Screening crystals that contain fluorine for a chosen band gap

We have 8 crystals that contain fluorine, and we want the one whose band gap comes to 1.1 eV, give or take 0.1 eV. Each candidate gets its own PBEsol+DMFT calculation in w2dynamics. We took the structures as relaxed with PBEsol and did not relax them again. The calculations assume a paramagnet at 600 K. Here is the mean atomic mass of each candidate, known before the search starts.

| candidate | structure | mean atomic mass (u) |
|---|---|---|
| BaMnAsF | P4/nmm | 71.55 |
| PdSnF6 | R-3 | 42.39 |
| MgMoF6 | R-3 | 29.28 |
| TiMnF6 | R-3 | 27.10 |
| MnNiF6 | R-3 | 28.45 |
| Sr2Fe2Se2OF2 | I4/mmm | 55.43 |
| MnPbAsF | P4/nmm | 89.01 |
| CaMnAsF | P4/nmm | 47.23 |

We can use a trend from earlier results: among crystals that contain fluorine, when the mean atomic mass goes up, the band gap mostly goes down. So when the band gap should be smaller, we pick a candidate whose mean atomic mass is higher.

Starting with PdSnF6, the band gap is 3.5 eV.

The result exceeds the target, so a higher mean atomic mass is needed. BaMnAsF has 71.55 u and gives 1.1 eV.

This is the one, so we stop the search here.